Our task is to find, among 9 crystals that contain oxygen, a crystal with an electronic permittivity of 3.0, within 0.1. Each candidate is calculated in turn with r2SCAN+D3(BJ)-ATM, using the unnamed plane-wave code.

From earlier calculations we already know the band gap of each candidate, as listed in the following table.

| candidate | structure | band gap (eV) |
|---|---|---|
| ZnGa2O4 | spinel | 3.275 |
| SrTiO3 | P4mm | 2.286 |
| MgZn3SiSnO8 | R3m | 2.332 |
| K2Al2Sb2O7 | P-3m1 | 3.816 |
| MgO | rock salt | 5.786 |
| La2Si2O7 | P2_1/m | 5.519 |
| ZrTiN2O | I4mm | 1.369 |
| Ba2TaAlO6 | Fm-3m | 4.147 |
| K2TaNbO6 | Fm-3m | 2.256 |

Among crystals that contain oxygen, a larger band gap has mostly gone together with a lower electronic permittivity in earlier results. We use this trend to decide which candidate to try next.

The first candidate is ZnGa2O4, and the calculation gives an electronic permittivity of 3.8. This is too high, so a crystal with a larger band gap is chosen next: Ba2TaAlO6, with a band gap of 4.147 eV. It gives 4.3. Against the rule of thumb, the result for Ba2TaAlO6 moved away from the target, so the band gap alone does not settle the matter. We proceed with the next step. Since the result is too high, MgO comes next. Its band gap of 5.786 eV is larger. The calculation gives 3.0. With 3.0, MgO meets the target of 3.0, after three runs in all.